### Finding the pressure that gives NaN3 (R-3m) a target minimum direct gap

This page tracks a search for the pressure that brings the minimum direct gap of NaN3 (R-3m) to 4.191 eV within 0.020 eV, with each run done in VASP at the PBEsol level. Only the settings 0, 3, 6 and 9 GPa are available for runs, so the search is limited to these.

A first run at 3 GPa comes out at 4.308 eV.

This is too high, and a single run does not tell us which way to go, so a second run is made at 9 GPa. It gives 4.062 eV.

A straight line through the last two runs reaches the target at about 5.9 GPa. The nearest available setting is 6 GPa, and it gives 4.183 eV.

That is close enough to the target of 4.191 eV, and no further runs are needed.